# Selecting from crystals that contain chlorine by volume per atom

The task is to find, among 12 crystals that contain chlorine, a crystal whose volume per atom is 21.111 Å³, to within 0.800 Å³. Each candidate is calculated in turn with LDA in the unnamed plane-wave code. Each candidate's mean atomic mass is known in advance. The values are as follows.

| candidate | mean atomic mass (u) |
|---|---|
| Cs2TiI2BrCl3 (Cm) | 83.75 |
| Li2BrCl (R-3m) | 32.31 |
| ScCuAsCl (R3m) | 54.72 |
| Rb2TeBrCl5 (I4mm) | 61.74 |
| BaBiClO2 (Cmcm) | 82.75 |
| Na2BrCl (R-3m) | 40.33 |
| Sr4ICl7 (Pm) | 60.46 |
| Cu2BrCl (R-3m) | 60.61 |
| Cs2Pb2IBr2Cl3 (Pmm2) | 107.33 |
| Ba2Cu3Cl2O4 (I4/mmm) | 54.56 |
| Cs2TiIBrCl4 (I4mm) | 73.59 |
| Cs2Pb2I3Cl3 (Pmmm) | 116.73 |

Among crystals that contain chlorine, earlier results show a general pattern: where the mean atomic mass is higher, the volume per atom is mostly larger as well. This helps guide the search.

For the first candidate, Cs2Pb2IBr2Cl3, the volume per atom is 37.214 Å³. This is above the target. A lower mean atomic mass should help. Ba2Cu3Cl2O4 has a mean atomic mass of 54.56 u, and its result is 18.102 Å³. A straight line through the last two results puts the target at a mean atomic mass of about 62.87 u. Of the remaining candidates, Rb2TeBrCl5 comes nearest, with 61.74 u, and gives 27.680 Å³. Joining the last two results with a straight line points to a mean atomic mass near 56.82 u. The closest remaining candidate is ScCuAsCl, at 54.72 u, which yields 21.164 Å³. With this result the search ends: this crystal is the one that was looked for.